Goal: an elastic constant C12 of 57.8 GPa, within 5.0 GPa, among 11 crystals that contain aluminium. One candidate per run, calculated with PBE in VASP 6.6.1. Earlier calculations give the formation energy of each candidate:

| candidate | structure | formation energy (eV/atom) |
|---|---|---|
| Al2CuRh | Heusler | -0.63 |
| Al2AsP | R-3m | -0.27 |
| TiAl2Pt | Heusler | -0.62 |
| Nb3AlN4 | Pm-3m | -0.85 |
| AlBO3 | R-3c | -2.71 |
| ZnAlGaSe4 | I-4 | -0.74 |
| LuSc2AlO6 | R3 | -3.34 |
| GaAlP2 | R3m | -0.52 |
| AlCo2Ir | P4/mmm | -0.21 |
| Al3Ni2Rh | P4/mmm | -0.79 |
| Al2GaAs2P | I-4m2 | -0.48 |

Among crystals that contain aluminium, earlier results show that a higher formation energy mostly goes with a lower elastic constant C12. This guides the choice of candidates. First, Al3Ni2Rh is calculated. Its elastic constant C12 is 125.1 GPa. To lower the result, Al2AsP is tried, with a higher formation energy of -0.27 eV/atom. It gives 59.3 GPa. The search stops here, since this crystal matches 57.8 GPa.